The number of layers at which the electron affinity of GeSe (Pnma) reaches 3.548 eV, within 0.020 eV, is determined from rev-vdW-DF2 calculations performed with Quantum ESPRESSO. The search was confined to the discrete settings 1, 2, 3 and 4 layers.

At 2 layers, a value of 3.711 eV is obtained. Being too high, this value is followed by a second run at 1 layer, which is needed to determine the direction of change and gives 3.558 eV. The target of 3.548 eV is thus met within the tolerance, and no further runs were required.